Our question is which of 13 crystals that contain mercury has a volume per atom equal to 28.3 Å³, within a tolerance of 0.4 Å³. We answer it by calculating one candidate at a time, with PBEsol in VASP 6.6.1. To guide the search we use the mean atomic mass, which is known for each candidate and shown in the following table.

```
candidate      structure  mean atomic mass (u)
HgPt2Te3           P-3m1                 162.3
Zn2CdHgTe2Se2       Pmm2                 107.1
Cd4HgS5               Cm                  81.1
Cd3Hg3Te4S2           Pm                 126.1
Zn3Cd2HgS6          P3m1                  67.8
Zn2HgSeS2           P3m1                  79.1
MnHgS2                Cm                  79.9
HgSiN2              P3m1                  64.2
HgSn3Te3Se          Amm2                 127.3
AlGaHgSe2           C2/m                  91.0
AgHgPS3               Cc                  72.6
Na2Li4HgPb        P4/mmm                  60.2
Li4HgP2             R-3m                  41.5
```

For crystals that contain mercury, earlier results suggest a simple rule: where the mean atomic mass is higher, the volume per atom is mostly larger as well. We let this rule guide the search.

The first candidate is AlGaHgSe2, with a calculated volume per atom of 26.5 Å³. This is too low, so we next choose a crystal with a higher mean atomic mass: Zn2CdHgTe2Se2, whose mean atomic mass is 107.1 u. It gives 28.1 Å³. This crystal meets the target within the tolerance, which concludes the search.